We seek a crystal among 12 crystals that contain fluorine with a minimum direct gap of 9.95 eV, within 0.30 eV. The minimum direct gap is computed for one candidate at a time. The calculations use HSE06@PBE in GPAW 26.7.0. All structures had been relaxed with r2SCAN before this step.

Below, each candidate appears with its known mean atomic mass.

| candidate | structure | mean atomic mass (u) |
|---|---|---|
| Ba2NF | P-3m1 | 76.92 |
| Ga4As3F3 | Cm | 56.07 |
| BaIF | P4/nmm | 94.41 |
| CaF2 | Pnma | 26.02 |
| Ca2OF2 | Cmmm | 26.83 |
| Rb2SiF6 | Fm-3m | 34.78 |
| BaTeF6 | Fdd2 | 47.36 |
| K2TeOF4 | Cmcm | 37.22 |
| BeF2 | P6_222 | 15.67 |
| Rb2HgF4 | I4/mmm | 63.93 |
| Tl2SnF6 | Fm-3m | 71.27 |
| Na3InF6 | Fm-3m | 29.78 |

The choice rests on earlier results for crystals that contain fluorine. There, a higher mean atomic mass mostly comes with a smaller minimum direct gap.

The first calculation is for Ga4As3F3. It yields 1.64 eV.

Too low. The next candidate needs a lower mean atomic mass. We take BeF2, at 15.67 u. The result is 10.47 eV.

The linear estimate from the last two results is a mean atomic mass of about 18.05 u. The closest remaining candidate is CaF2, with 26.02 u. Its result is 9.96 eV.

This matches the target of 9.95 eV. The crystal sought is found after three runs.